### A search among crystals that contain gallium for a prescribed minimum direct gap

Which of 10 crystals that contain gallium has a minimum direct gap of 2.516 eV, within 0.050 eV? The candidates are calculated one by one with evGW0@PBEsol in VASP 6.6.1. The crystal structures used here had previously been relaxed with r2SCAN. Prior to the search, the mean atomic mass of each candidate is known. These values are given below.

| candidate | structure | mean atomic mass (u) |
|---|---|---|
| GaPbBO4 | Pnma | 50 |
| GaAl3As4 | P-43m | 56 |
| GaP | wurtzite | 50 |
| Ga7As3P4 | R3m | 60 |
| AlGa3As3P | Pmm2 | 61 |
| AlGa2As2P | Imm2 | 58 |
| GaTlSe2 | I4/mcm | 108 |
| Al3GaSb4 | P-43m | 80 |
| GaSe | Pnnm | 74 |
| Sc2GaInN4 | Cm | 41 |

Among crystals that contain gallium, a higher mean atomic mass has mostly gone with a smaller minimum direct gap in earlier results, and the search makes use of this. The search begins with Al3GaSb4, which gives 1.328 eV. The result lies below the target. Moving to a lower mean atomic mass, the next candidate is AlGa2As2P, at 58 u, and it gives 2.274 eV. With the value too low, GaAl3As4 is chosen next for its lower mean atomic mass of 56 u. Its result is 1.946 eV. The result for GaAl3As4 does not follow the rule of thumb, as it moved away from the target. The mean atomic mass is therefore not all that matters, and the search is continued. As the value falls short of the target, the next candidate is chosen with a lower mean atomic mass. This is Sc2GaInN4 (41 u), which yields 2.473 eV. This identifies the crystal sought, after four runs.